For BaTiO3 (cubic perovskite), I'm looking for the strain along [111] under uniaxial stress that gives a uniaxial stress of 4.2 GPa ± 1.0 GPa, using r2SCAN in VASP 6.6.1. For this check, the available settings are -3, -1.5, +1.5 and +3 %, so the answer has to come from one of those.

At −3 % the result is −10.3 GPa. More stretching needs more tensile stress. Given that the value is too low, −1.5 % is the sensible next setting, and it gives −5.0 GPa.

The last two runs, joined by a straight line, hit the target at roughly +1.1 %. +1.5 % is the nearest setting I can use, and it gives 4.7 GPa. That meets the target of 4.2 GPa within the tolerance. The search is finished.